## Choice of pressure for a target change in volume per atom of ScVSbP (P6_3mc)

We search for the pressure that brings the change in volume per atom of ScVSbP (P6_3mc) to -4.5 %, within 0.5 %, using PBE calculations in CP2K. The available settings are limited to 5, 10, 15 and 20 GPa.

The first run, at 20 GPa, gives -13.4 %.

With the value of the first run too low at the extreme setting, the search can proceed in one direction only. It continues with 10 GPa, giving -7.9 %.

By linear estimate from the last two runs, the target lies at about 3.8 GPa. The run at 5 GPa, the nearest setting available, gives -4.3 %.

The result is within tolerance, which ends the search after three runs.